# Adjustment of pressure toward a set density for SiC (R3m)

The target was a density of 3.24 g/cm³ for SiC (R3m), within 0.01 g/cm³, reached by varying the pressure. The calculations used PBEsol in the unnamed plane-wave code. Runs were possible only at 0, 3, 6 and 9 GPa.

A first calculation at 0 GPa returned 3.17 g/cm³. The last value came out too low. As pressure raises the density, the appropriate side was clear, and 3 GPa produced 3.23 g/cm³. This was within the tolerance, and the search for 3.24 g/cm³ ended after two runs.